Finding the pressure that gives NaNO3 (R-3c) a target lattice parameter a

At which pressure does the lattice parameter a of NaNO3 (R-3c) come to 4.9676 Å, within 0.0060 Å? We answer this with LDA calculations in CP2K 2026.2. Runs are available at 0, 2.5, 5 and 7.5 GPa and at no other setting.

The first run, at 0 GPa, gives 5.0159 Å.
With the value too high, the study turns to the side that the physics favours, because pressure usually shortens the lattice parameters. It runs 5 GPa and obtains 4.9326 Å.
The linear estimate from the last two runs points to about 2.9 GPa, so we run at 2.5 GPa, the closest available setting. It yields 4.9682 Å.
This is within the tolerance, so the search ends.

We collect all runs in the following table, in the order in which they are made.

| pressure (GPa) | a (Å) |
|---|---|
| 0 | 5.0159 |
| 5 | 4.9326 |
| 2.5 | 4.9682 |